The search concerns 11 crystals that contain copper, of which one with a minimum direct gap of 2.3 eV (within 0.1 eV) is wanted. Each minimum direct gap is calculated separately with WC in Quantum ESPRESSO 7.5. Values of the mean nearest-neighbour distance, obtained in earlier calculations, are given for each candidate in the following table.

```json
[
  {"candidate": "AlInCu2O4", "structure": "P-3m1", "mean nearest-neighbour distance (Å)": 1.893},
  {"candidate": "AlCuO2", "structure": "P6_3/mmc", "mean nearest-neighbour distance (Å)": 1.871},
  {"candidate": "CuCSN", "structure": "P6_3mc", "mean nearest-neighbour distance (Å)": 1.471},
  {"candidate": "InCuO2", "structure": "P6_3/mmc", "mean nearest-neighbour distance (Å)": 1.913},
  {"candidate": "AlInCu2O4", "structure": "P2/m", "mean nearest-neighbour distance (Å)": 1.883},
  {"candidate": "GaInCu2O4", "structure": "P-3m1", "mean nearest-neighbour distance (Å)": 1.898},
  {"candidate": "GaInCu2O4", "structure": "P2/m", "mean nearest-neighbour distance (Å)": 1.891},
  {"candidate": "AlGaCu2O4", "structure": "P-3m1", "mean nearest-neighbour distance (Å)": 1.876},
  {"candidate": "CuScO2", "structure": "P6_3/mmc", "mean nearest-neighbour distance (Å)": 1.890},
  {"candidate": "GaCuO2", "structure": "P6_3/mmc", "mean nearest-neighbour distance (Å)": 1.883},
  {"candidate": "Cu2Se", "structure": "Pn-3m", "mean nearest-neighbour distance (Å)": 2.222}
]
```

Earlier results for crystals that contain copper indicate that a larger mean nearest-neighbour distance mostly comes with a smaller minimum direct gap, and the candidates are chosen with this in mind.

For GaInCu2O4 (P2/m), taken first, the minimum direct gap is found to be 0.6 eV.

This is too low, so a crystal with a smaller mean nearest-neighbour distance is taken next: CuCSN, with 1.471 Å. It gives 2.3 eV.

This crystal matches the target of 2.3 eV, and the search is stopped.